Using MACE-MPA-0 in MACE, we calculate the defect formation energy of 11 boron interstitials, one at a time, until we find one at 2.37 eV within 0.10 eV.

Earlier calculations give us a starting point: the maximum shift of a host atom of each candidate, shown in the table below.

| candidate | crystal structure | defect | max. shift of a host atom (Å) |
|---|---|---|---|
| VIr | P4/mmm | B interstitial, +0.75% biaxial strain in the (001) plane, cell of 33 atoms | 0.20 |
| RuB2 | Pmmn | B interstitial, cell of 25 atoms | 0.05 |
| LaB6 | Pm-3m | B interstitial, cell of 29 atoms | 0.75 |
| ZrTa2C3 | Immm | B interstitial, cell of 31 atoms | 0.44 |
| CoSi | P2_13 | B interstitial, cell of 33 atoms | 0.27 |
| Nb3CN2 | P-6m2 | B interstitial, cell of 25 atoms | 0.04 |
| Ti6NO | P-31c | B interstitial, cell of 65 atoms | 0.04 |
| TiCoGe | P-62m | B interstitial, cell of 28 atoms | 0.28 |
| InAg9SnSb | P4mm | B interstitial, cell of 25 atoms | 0.24 |
| Cu2H | R-3m | B interstitial, cell of 37 atoms | 0.18 |
| PtSb | NiAs type | B interstitial, cell of 33 atoms | 1.09 |

We can use what earlier results tell us about boron interstitials. In these, the ones with a larger maximum shift of a host atom mostly also have a higher defect formation energy, and this steers the search.

Our first calculation is for the B interstitial in CoSi, with a result of 2.82 eV. Too high. The next candidate should have a smaller maximum shift of a host atom, so we pick the B interstitial in Cu2H, with 0.18 Å, and get 2.26 eV. From a straight line through the previous two results, the target should sit at a maximum shift of a host atom near 0.20 Å. The best match left is the B interstitial in VIr, whose maximum shift of a host atom is 0.20 Å, and it gives 0.81 eV. The B interstitial in VIr did not behave as the rule of thumb suggested: its result moved away from the target. So the maximum shift of a host atom is not the whole story, and we keep searching. We are too low, which points to a crystal with a larger maximum shift of a host atom. With 0.24 Å, the B interstitial in InAg9SnSb fits, and it gives 2.40 eV. This is the crystal we were looking for.